For SnPbTeSe (P4/mmm), we search for the strain along [001] under uniaxial stress that yields a volume per atom of 32.286 Å³ within 0.060 Å³, running PBE calculations in VASP 6.6.1. Only the settings -1.5, 0, +1.5 and +3 % enter the calculations, so the answer must come from among them.

We begin at +3 % and obtain 32.678 Å³. The search now has a value that is too high. Because stretching a crystal usually gives it more volume, it turns to 0 %, and this run produces 31.864 Å³. Drawing a straight line through the two latest results puts the target near +1.6 %. At +1.5 %, the closest setting on offer, the result is 32.271 Å³. With this result inside the tolerance, the search concludes.